Question: which of 13 crystals that contain lithium has an effective electron mass of 0.827 mₑ, within 0.020 mₑ? The effective electron mass is calculated with PBEsol in VASP 6.6.1, one candidate at a time.

Each candidate's minimum direct gap, as found in earlier calculations, is given in the table.

| candidate | structure | minimum direct gap (eV) |
|---|---|---|
| Li2Ag2I2O | I4/mmm | 2.04 |
| LiLaSn2O6 | P4/mmm | 2.27 |
| Li6I3N | P-3m1 | 2.21 |
| Li2H2SO | Pm | 3.44 |
| Na2Li2I2O | I4/mmm | 3.19 |
| Li2La2Ti3O10 | I4/mmm | 2.20 |
| NaLiB2H8 | Amm2 | 6.45 |
| LiAgB2Te4 | I-4 | 1.34 |
| Na3LiAgBr2Cl3 | Imm2 | 2.95 |
| LiBrO3 | R3m | 3.56 |
| LiYSe2 | R-3m | 2.56 |
| Li4NF | I4_1/a | 2.36 |
| LiCd5O3F5 | R3m | 0.83 |

The choice uses a trend from earlier results for crystals that contain lithium: where the minimum direct gap is larger, the effective electron mass is mostly larger.

The search starts with LiCd5O3F5, which gives 0.244 mₑ.

The result is below the target. A larger minimum direct gap is needed, so LiBrO3 (3.56 eV) comes next and gives 0.824 mₑ.

The search is over: this is the crystal sought. Total: two runs.